Which of 11 crystals that contain scandium reaches an effective hole mass of 0.38 mₑ, within 0.09 mₑ? To answer this, the effective hole mass is computed with PBEsol in CP2K for one candidate at a time. Each candidate's minimum direct gap has been calculated before, and the table below summarizes these results.

```
candidate,structure,minimum direct gap (eV)
ScAlGa2N4,P-4m2,2.4
Y2ScBiO6,R3,3.2
ScAl2InO6,P-3m1,3.1
SrSc2ZrO6,R32,3.2
ScGaN2,R-3m,2.8
LuScTa2O8,I-4m2,4.0
ScAlO3,R-3c,4.0
YScTa2O8,Cm,3.9
Sc4AlGaN6,C2/m,1.5
ScAl2GaO6,P-3m1,3.3
ScAl2GaN4,P4mm,0.7
```

For crystals that contain scandium, a larger minimum direct gap has mostly been found together with a larger effective hole mass in earlier results. The search uses this to decide which candidate to calculate next.

Beginning with ScAlGa2N4, the workflow obtains an effective hole mass of 0.87 mₑ.

With the last result too high, Sc4AlGaN6 is chosen next for its smaller minimum direct gap of 1.5 eV. Its calculation gives 0.43 mₑ.

The result matches the target of 0.38 mₑ within the tolerance, so the search stops with this crystal.